The task is to find, among 15 crystals of space group Cm, a crystal with a formation energy of -0.2853 eV/atom, give or take 0.0400 eV/atom. Calculations with PBE+D3(BJ), carried out in GPAW, are made for one candidate after another. Each candidate's volume per atom is available from earlier calculations, and the table that follows sets these values side by side.

<table>
<tr><th>candidate</th><th>volume per atom (Å³)</th></tr>
<tr><td>GeSnSb4Se8</td><td>25.9</td></tr>
<tr><td>Ga5In3TeSe7</td><td>27.0</td></tr>
<tr><td>TaBiSe2S2</td><td>23.9</td></tr>
<tr><td>Ga8Se5S3</td><td>23.5</td></tr>
<tr><td>In4TeSe2S</td><td>29.7</td></tr>
<tr><td>GaIn5Se6</td><td>28.3</td></tr>
<tr><td>TaWSe2S2</td><td>19.3</td></tr>
<tr><td>Mo2SeS3</td><td>17.9</td></tr>
<tr><td>ReMoTe4</td><td>24.2</td></tr>
<tr><td>Ga2SeS</td><td>23.2</td></tr>
<tr><td>Zr2HfTeSe5</td><td>25.0</td></tr>
<tr><td>Bi3SbTe5Se</td><td>32.0</td></tr>
<tr><td>NbWSe3S</td><td>19.6</td></tr>
<tr><td>In3SbAsP</td><td>29.3</td></tr>
<tr><td>Ti2TeSe2S</td><td>21.3</td></tr>
</table>

Among crystals of space group Cm, a larger volume per atom has mostly gone together with a higher formation energy in earlier results, and the search uses this to decide which candidate to try. The search begins with NbWSe3S, which yields -0.7942 eV/atom. That result is too low, so a crystal with a larger volume per atom comes next: GeSnSb4Se8, whose volume per atom is 25.9 Å³. It gives -0.2857 eV/atom. Because this result meets the target of -0.2853 eV/atom within the tolerance, this crystal is the one the search was after.